## Searching crystals with the rock-salt structure for a target bulk modulus

Among 14 crystals with the rock-salt structure, the aim is to find a crystal with a bulk modulus of 91.6 GPa, within 8.0 GPa. The calculations use optB86b-vdW in VASP and treat one candidate at a time.

The table below collects the volume per atom of the candidates, as found in earlier calculations.

```
candidate  volume per atom (Å³)
SnSb                      29.11
AlN                        8.34
NbGe                      18.15
SnP                       21.62
MgO                        9.40
YP                        22.43
HfGe                      19.87
YBi                       30.96
PbS                       26.37
TaGe                      18.06
InN                       12.81
VC                         8.88
ScN                       11.33
ZrGe                      20.37
```

Since earlier results for crystals with the rock-salt structure show that those with a larger volume per atom mostly have a lower bulk modulus, the volume per atom of each candidate offered a guide to where its bulk modulus would lie.

The search starts with TaGe, which gives a bulk modulus of 157.6 GPa. This is too high, so a crystal with a larger volume per atom is next: YP, whose volume per atom is 22.43 Å³. It gives 90.0 GPa. This crystal is the one that was looked for, and the search ends after two runs.